# Locating a wanted longitudinal speed of sound among crystals that contain lead

Among 11 crystals that contain lead, the search looks for a longitudinal speed of sound of 3.700 km/s, within 0.090 km/s. Each candidate receives its own calculation with PET-OMat-S in UPET 0.3.1.

Earlier calculations give the mean nearest-neighbour distance of each candidate, as the following table lists.

```
candidate           mean nearest-neighbour distance (Å)
ZrCu2PbTe4 (Pm)                                    2.69
Ta4V6SiPb (P-3m1)                                  2.62
Pb4TeSeS2 (P2/m)                                   3.07
ZnPd4Pb (P-6m2)                                    2.66
LiAgPbN2 (P-4m2)                                   2.28
SiSn3Pb2 (Cm)                                      2.75
HfTiPb2N4 (Pmc2_1)                                 2.07
Rb2CuPbBr6 (Fm-3m)                                 2.90
Si4PbC5 (Cm)                                       1.92
PtPb (NiAs type)                                   2.83
GePb2C (P3m1)                                      2.42
```

Earlier results for crystals that contain lead show that those with a larger mean nearest-neighbour distance mostly have a lower longitudinal speed of sound. This guides the choice of candidates. ZrCu2PbTe4 comes first and gives 3.307 km/s. Too low. A candidate with a smaller mean nearest-neighbour distance follows, namely Ta4V6SiPb at 2.62 Å, and yields 4.913 km/s. A straight line through the last two results reaches the target at a mean nearest-neighbour distance near 2.67 Å. Nearest among those left is ZnPd4Pb (2.66 Å), with a result of 3.657 km/s. With this match, the search concludes after three runs.